## Tuning the density of CoNi2IrSi4 (Pm) by biaxial strain in the (001) plane

This study addressed the biaxial strain in the (001) plane required for a density of 7.989 g/cm³ in CoNi2IrSi4 (Pm), within 0.020 g/cm³. The density was calculated with MACE-MPA-0 using MACE 0.3.16. Only the settings -3, -1.5, 0, +1.5 and +3 % were available for the calculations.

We started at +3 % and obtained 7.655 g/cm³.

Because stretching a crystal usually lowers its density and the last result was too low, the search proceeded to +1.5 %. This run gave 7.766 g/cm³.

A linear estimate from the last two runs placed the target near −1.5 %. The run at −1.5 %, the closest available setting, yielded 8.000 g/cm³.

This met the target of 7.989 g/cm³ within the tolerance, completing the search after three runs.